I am looking for a crystal among 13 crystals of space group P4_2/mnm whose density is 5.535 g/cm³, give or take 0.200 g/cm³. Each candidate is calculated separately with r2SCAN+D3(BJ)-ATM in the unnamed plane-wave code.

I start from the mean atomic mass, which is available for all candidates:

```
candidate  mean atomic mass (u)
CdSe                       95.7
SnO2                       50.2
HfO2                       70.2
Li2TiF6                    19.5
O                          16.0
ZnO                        40.7
VO2                        27.6
CuO                        39.8
MgO                        20.2
ZnSe                       72.2
SiO2                       20.0
TiO2                       26.6
CdO                        64.2
```

For crystals of space group P4_2/mnm, earlier results link a higher mean atomic mass to a higher density in most cases. That guided which candidate I took.

First run: TiO2, giving 4.273 g/cm³.

Since the result is below the target, I picked a crystal with a higher mean atomic mass: ZnO, at 40.7 u. It gives 5.513 g/cm³.

That matches the target of 5.535 g/cm³, and the search ends after two runs.